Which of 11 crystals that contain aluminium has an effective hole mass of 0.330 mₑ, within 0.050 mₑ? We answer this by calculating one candidate at a time with PBEsol in GPAW. We took the crystal structures from an earlier relaxation with r2SCAN.

Earlier calculations already give the band gap for every candidate. These values are collected in the following table.

| candidate | band gap (eV) |
|---|---|
| SrHfAl2O6 (P4/mmm) | 2.1 |
| CaAl2C2 (P-3m1) | 0.7 |
| AlIn7P8 (P-42m) | 0.8 |
| Al5As4P (Cm) | 1.3 |
| Al2B3Sb5 (C2) | 0.7 |
| Al3SbAsP (Imm2) | 1.0 |
| CaHfAl2O6 (R32) | 3.9 |
| Zn2AlCuTe4 (I-42m) | 1.0 |
| Al2Ga3Sb5 (C2) | 0.5 |
| SrZrAl2O6 (P4/mmm) | 1.7 |
| YAlO3 (P3m1) | 2.7 |

Previous results for crystals that contain aluminium suggest a rule we can use here: a larger band gap mostly comes with a larger effective hole mass. We pick candidates accordingly.

We begin with YAlO3. Result: 1.293 mₑ.

That is too high, so a crystal with a smaller band gap is next: AlIn7P8, with a band gap of 0.8 eV. It gives 0.152 mₑ.

Since we are below the target, we move to a larger band gap. Al3SbAsP, at 1.0 eV, gives 0.239 mₑ.

The result is below the target. We therefore choose a candidate with a larger band gap, namely Al5As4P (1.3 eV), and obtain 0.255 mₑ.

Too low. The next candidate should have a larger band gap, so we take SrZrAl2O6, whose band gap is 1.7 eV. Result: 0.780 mₑ.

Here the search is closed with a negative result. The wanted crystal, aimed at 0.330 mₑ, should have a band gap from 1.3 eV to 1.7 eV, judging by the guiding rule and the data at hand. No untried candidate has a band gap there. Of all five runs, the one closest to the goal gave 0.255 mₑ for Al5As4P.